Locating a target minimum direct gap for InTl2I3 (Cmmm) by scanning the pressure

Using FLEUR at the PW91 level, we search for the pressure that brings the minimum direct gap of InTl2I3 (Cmmm) to 1.35 eV within 0.03 eV. Before the present calculations, each structure was relaxed with PBEsol. The accessible settings are limited to 0, 1.5, 3 and 4.5 GPa.

We start at 1.5 GPa and obtain 1.21 eV. Below target after one run, the search continues at 3 GPa, with a result of 1.00 eV. The linear estimate from the last two runs is about 0.5 GPa. At 0 GPa, nearest to it, the result is 1.36 eV. Since this matches the target of 1.35 eV within the tolerance, no further runs are needed.